Which of 8 single layers that contain oxygen comes to an ionisation energy of 6.68 eV, within 0.09 eV? Calculations with PBE in CP2K 2026.2, made one candidate at a time, answer this. The geometry of each crystal comes from a prior relaxation with PBE+D3(BJ).

The table below lists the band gap of each candidate, taken from earlier calculations.

| candidate | band gap (eV) |
|---|---|
| WMoO4 | 1.2 |
| CdMoTeO6 | 3.3 |
| Nb2O5 | 2.8 |
| NbIBrO | 0.8 |
| WO2 | 1.4 |
| PtO2 | 1.7 |
| TaVO5 | 1.9 |
| Ta2Mo2O11 | 2.7 |

Earlier results for single layers that contain oxygen show that those with a larger band gap mostly have a higher ionisation energy, and I used this to guide the choice.

I began with CdMoTeO6, which gave 8.34 eV. The value was too high. TaVO5 has a smaller band gap (1.9 eV) and gave 8.72 eV. The result for TaVO5 moved away from the target, against the rule of thumb, so the band gap is not all that counts. With the result too high, a smaller band gap was called for, and WMoO4 (1.2 eV) came next, giving 6.57 eV. I estimated the required band gap at about 1.2 eV with a straight line through the last two points. WO2, at 1.4 eV, was the closest match left and gave 6.74 eV. With this result inside the tolerance, this crystal is the one sought, found after four runs.